The aim was to find the biaxial strain in the (100) plane at which the volume per atom of TaNbAl2O8 (Cm) reached 11.53 Å³, within 0.02 Å³. This was determined by calculations with PBEsol in VASP. No settings other than -3, -2, -1 and 0 % could be used for the runs.

Starting at 0 %, the calculation gave a value of 11.77 Å³. The current value was too high, and because stretching a crystal usually gives it more volume, the search turned to the side this implied. At -2 % the result was 11.52 Å³. The value was within the tolerance, so the search concluded after two runs.